Which of 10 crystals of space group I-42d has a cohesive energy of 5.71 eV/atom, within 0.04 eV/atom? The cohesive energy is calculated for one candidate at a time with AFQMC in the unnamed code with VASP 6.6.1. The structures were relaxed with r2SCAN before these calculations.

The mean atomic mass of each candidate is listed below. These values are already known.

| candidate | mean atomic mass (u) |
|---|---|
| AgAsN2 | 52.7 |
| CuBS2 | 34.6 |
| LiBS2 | 20.5 |
| NaPN2 | 20.5 |
| SnSe2 | 92.2 |
| LiAlS2 | 24.5 |
| LiAlO2 | 16.5 |
| SnS2 | 60.9 |
| CuPN2 | 30.6 |
| AgPN2 | 41.7 |

For crystals of space group I-42d, earlier results link mean atomic mass and cohesive energy. A higher mean atomic mass usually comes with a lower cohesive energy. The next candidate is chosen on this basis.

The first candidate is CuPN2. Its cohesive energy comes out at 4.50 eV/atom. Since this falls short of the target, the search moves to a lower mean atomic mass. LiAlO2 has 16.5 u and gives 5.68 eV/atom. This is the crystal sought. The search took two runs.